Matching a set band gap within crystals that contain germanium

The task is to find, among 8 crystals that contain germanium, the one with a band gap of 2.966 eV within 0.060 eV. Calculations with WC in FLEUR MaX-R8.1 treat the candidates one by one. A separate method, PBEsol, supplies the relaxed crystal structures used here.

Each candidate comes with a known mean atomic mass, given below.

```
candidate	structure	mean atomic mass (u)
CoNiSiGe	P4mm	55
CaGe	Cmcm	56
Ni3PtSi3Ge	Pm	66
SiGeO4	I4_1md	27
SiGe	Cm	50
Mn3ZnGe2	P6/mmm	63
ZrGe3O8	P2/m	36
SiGeSn2O8	Cmm2	39
```

For crystals that contain germanium, earlier results link a higher mean atomic mass to a smaller band gap in most cases. The choice of the next candidate follows this trend.

Starting with ZrGe3O8, the search obtains 1.358 eV. The value is too low, so SiGeO4, with a lower mean atomic mass of 27 u, comes next and gives 2.993 eV. The search ends here, after two runs, with this crystal as the answer.